# Finding the biaxial strain in the (0001) plane that gives Mg2GeO4 (P-3m1) the wanted static permittivity

At which biaxial strain in the (0001) plane does the static permittivity of Mg2GeO4 (P-3m1) come to 9.57, within 0.05? Calculations with PBE in VASP answer this. The settings that can be run are -1, -0.5, 0, +0.5 and +1 %, and nothing in between.

We start at 0 % and obtain 8.98. This is too low, and a single run does not show which way to go, so a second run is made at +0.5 %. It gives 9.25.

A straight line through the last two runs reaches the target at about +1.09 %. The nearest available setting is +1 %, which gives 9.56. That is close enough to 9.57 to lie within the tolerance, so the search stops after three runs.